Using CP2K 2026.2 with PBEsol, we search for the pressure that brings the lattice parameter c of Ti3NbSi2Ge2 (Pmmm) to 7.5016 Å within 0.0040 Å. Runs can be carried out only at 0, 4, 8 and 16 GPa, with no intermediate settings.

We start at 0 GPa and obtain 7.5285 Å. 8 GPa is chosen next because the value is too high and pressure usually shortens the lattice parameters. This run gives 7.4823 Å.

The last two results, joined by a straight line, meet the target at roughly 4.7 GPa. At 4 GPa, the nearest setting, the calculation yields 7.5011 Å. This value falls inside the tolerance, which concludes the search.